### Adjusting the share of In replaced by Al to obtain the required lattice parameter a in GaInP2 (Cm)

For GaInP2 (Cm), the share of In replaced by Al is sought at which the lattice parameter a equals 13.4402 Å within 0.0200 Å. The search uses PBEsol as implemented in the unnamed plane-wave code. It should be borne in mind that the workflow permits runs at 0, 33.3, 66.7 and 100 % alone.

Starting at 66.7 % yields 13.1999 Å.

Too low so far. A second run, needed to establish the direction, is made at 0 % and returns 13.4398 Å.

With this the target of 13.4402 Å is met to within tolerance, and no further runs are needed.